The volume per atom of SiGe (Cm) was calculated with tblite at the GFN1-xTB level for several values of the biaxial strain in the (010) plane, until a value of 22.883 Å³ was reached within 0.050 Å³. Only the settings -1.6, -0.8, 0, +0.8 and +1.6 % could be sampled in the calculations.

A first run at 0 % gave 23.093 Å³.

The value obtained so far was too high. Since stretching a crystal usually gives it more volume, the search moved to -1.6 %, which gave 22.633 Å³.

A linear estimate from the previous two runs suggests -0.73 %. Accordingly, -0.8 % was chosen as the nearest available setting, yielding 22.859 Å³.

With this value, the target is reproduced within the tolerance, and the search was terminated.